## Using the biaxial strain in the (001) plane to bring the volume per atom of SiGeO4 (C2) to a wanted value

For SiGeO4 (C2), we look for the biaxial strain in the (001) plane at which the volume per atom comes to 15.6 Å³, allowing a deviation of 0.1 Å³. Each run uses PBEsol in GPAW 26.7.0. Calculations are available only at the following settings: -0.75, 0, +0.75 and +1.5 %.

To start, we try +0.75 %, which gives 16.0 Å³. Recall that stretching a crystal usually gives it more volume. The value so far being too high, the next run takes -0.75 %, and the result is 15.6 Å³. Since this result is within the tolerance of the target, no further run is needed.